### Finding the biaxial strain in the (001) plane that gives Ge5Pb (P2_1) a target volume per atom

I want the biaxial strain in the (001) plane at which the volume per atom of Ge5Pb (P2_1) reaches 22.05 Å³, within 0.05 Å³. I calculate it with PBEsol in Quantum ESPRESSO 7.5. I can only run the calculation at -2, -1, 0, +1 and +2 %.

Starting point 0 %. Result: 22.63 Å³. So far the result is too high. I know that stretching a crystal usually gives it more volume. That points to -1 %, and there I got 22.34 Å³. The last two points, joined by a straight line, put the target near -2.0 %. Closest available: -2 %. It gives 22.06 Å³. This is close enough to 22.05 Å³. The search ends after three runs.